Question: at which pressure does the mean nearest-neighbour distance of Si4SnC5 (I-4) come to 1.906 Å, within 0.002 Å? I answer it with PET-OMat-S calculations in UPET. My choice is limited to 0, 3, 6 and 12 GPa.

First run, at 0 GPa: 1.923 Å.
The value so far is too high. Since pressure usually brings the atoms closer together, I moved to 6 GPa, which gave 1.905 Å.
That meets the target of 1.906 Å, and I end the search.